Screening crystals that contain arsenic for a set effective hole mass

Here we ask which of 10 crystals that contain arsenic comes within 0.020 mₑ of an effective hole mass of 0.717 mₑ. Calculations with PBE in the unnamed plane-wave code are run for one candidate after another.

From earlier calculations, we already know the band gap of each candidate. The table below lists these values.

<table>
<tr><th>candidate</th><th>band gap (eV)</th></tr>
<tr><td>Ca3BAsO3 (P6_3/mmc)</td><td>2.2</td></tr>
<tr><td>Ca2Mg4As3N (Cm)</td><td>0.6</td></tr>
<tr><td>AlAs (zinc blende)</td><td>1.5</td></tr>
<tr><td>AlGa2As2P (Pm)</td><td>1.0</td></tr>
<tr><td>Al2Ga3SbAs4 (Imm2)</td><td>0.4</td></tr>
<tr><td>ZnGeAsP (I2_12_12_1)</td><td>0.6</td></tr>
<tr><td>LaMnFeIr2As12 (P-1)</td><td>0.4</td></tr>
<tr><td>Al2GaIn3As3P3 (P31m)</td><td>0.4</td></tr>
<tr><td>Al5AsP4 (Imm2)</td><td>1.5</td></tr>
<tr><td>Tl3AsSeS2 (Cm)</td><td>1.1</td></tr>
</table>

We can use what earlier results tell us about crystals that contain arsenic. In these, the ones with a larger band gap mostly also have a larger effective hole mass, and this steers the search. The first candidate is Ca2Mg4As3N, and its effective hole mass comes out at 0.311 mₑ. The result is below the target. We therefore move to a larger band gap and try AlAs (1.5 eV), which gives 0.227 mₑ. Here the rule of thumb did not hold, since AlAs moved the result away from the target. The band gap is only part of the picture, and the search continues. We are too low, which points to a crystal with a larger band gap. With 2.2 eV, Ca3BAsO3 fits, and it gives 0.728 mₑ. That makes this crystal the one we wanted, and the search is done.